The task is to find a crystal with a formation energy of -0.91 eV/atom, within 0.04 eV/atom, among 11 crystals that contain iron. Calculations run one by one with PBEsol in the unnamed plane-wave code. Earlier calculations give the mean nearest-neighbour distance for every candidate. These values are listed here.

| candidate | structure | mean nearest-neighbour distance (Å) |
|---|---|---|
| FeCo2Ni | Pmmm | 2.458 |
| Th2FeReB8 | Amm2 | 1.999 |
| LaFeAsO | P4/nmm | 2.324 |
| MnFe2 | P-3m1 | 2.392 |
| Cd13Fe | C2/m | 2.860 |
| MnFe4Co3 | Im-3m | 2.427 |
| FeSeO4 | Cmcm | 1.784 |
| Fe3Co10Pt | P3m1 | 2.447 |
| MnFe2Ni9 | P-3m1 | 2.462 |
| MnFe5 | C2/m | 2.406 |
| InFe3Co2Ir2 | Pmmm | 2.522 |

The search relies on earlier results for crystals that contain iron. In these, the formation energy is mostly higher where the mean nearest-neighbour distance is larger.

First: Th2FeReB8. Result: -0.57 eV/atom.

Too high. So the next pick has a smaller mean nearest-neighbour distance. FeSeO4, with 1.784 Å, gives -0.91 eV/atom.

This is the crystal the search was for. The search ends.